### Searching point defects in crystals that contain silicon for a chosen substitution energy

Among 13 point defects in crystals that contain silicon, we look for one with a substitution energy of 3.059 eV, within 0.200 eV. The substitution energy is calculated with PBEsol using VASP 6.6.1, for one candidate after another. Earlier calculations already give the change in volume per atom of each candidate, as listed in the table below.

```
candidate,crystal structure,defect,change in volume (%)
ZnCuAgSiTe4,I-4,"B-doped, cell of 32 atoms",-2.572
Si5SnC6,Cm,"In-doped, cell of 36 atoms",2.421
Si2Ge3SnN8,R3m,"Al-doped, cell of 28 atoms",1.114
Si5Sn3,P3m1,"P-doped, cell of 32 atoms",-0.430
LaCuSi,P6_3/mmc,"Ga-doped, cell of 24 atoms",0.661
HfSiO4,Cmmm,"Ag-doped, cell of 24 atoms",4.585
CaSi,Cmcm,"Sc-doped, cell of 32 atoms",-1.757
NaCaSiHO4,P2_1,"Li-doped, cell of 32 atoms",-1.461
Si3GeO8,P-4,"Al-doped, cell of 24 atoms",5.448
Si2SnO6,C2,"Cl-doped, cell of 36 atoms",2.326
V3Si,Pm-3n,"Sb-doped, cell of 32 atoms",1.984
Ba3SrSi8,C2/m,"In-doped, cell of 36 atoms",1.631
Ge2SiN4,spinel,"In-doped, cell of 28 atoms",3.040
```

Since earlier results for point defects in crystals that contain silicon show that a larger change in volume per atom mostly goes with a higher substitution energy, we can use the change in volume per atom to guide the choice. The first candidate is Ag-doped HfSiO4, with a substitution energy of 8.289 eV. This is above the target. A smaller change in volume per atom should help. P-doped Si5Sn3 has a change in volume per atom of -0.430 %, and its result is -0.143 eV. Joining the last two results with a straight line points to a change in volume per atom near 1.474 %. The closest remaining candidate is In-doped Ba3SrSi8, at 1.631 %, which yields 0.306 eV. That is too low, so the next candidate should have a larger change in volume per atom: In-doped Ge2SiN4, at 3.040 %. It gives 2.942 eV. That is close enough to 3.059 eV, and the search ends with this crystal.